### RuSi (CsCl type): the strain along [001] under uniaxial stress required for a given mean nearest-neighbour distance

It was to be found at which strain along [001] under uniaxial stress the mean nearest-neighbour distance of RuSi (CsCl type) comes to 2.5195 Å, within 0.0010 Å. For this, calculations were run with PET-MAD-S 1.6 in UPET 0.3.1. Runs can only be carried out at the following settings: -4.5, -3, -1.5 and 0 %.

The search was started at 0 %, where 2.5237 Å was obtained. The run so far gave a value that is too high, and stretching a crystal usually moves its atoms apart. This points towards -1.5 %, which was run next and gave 2.5168 Å. The target of 2.5195 Å could not be met within the tolerance. It falls between the results for -1.5 % and 0 %, two neighbouring settings, and of these -1.5 % is closer, with 2.5168 Å. Interpolating linearly between the two results places the target at about -0.9 %.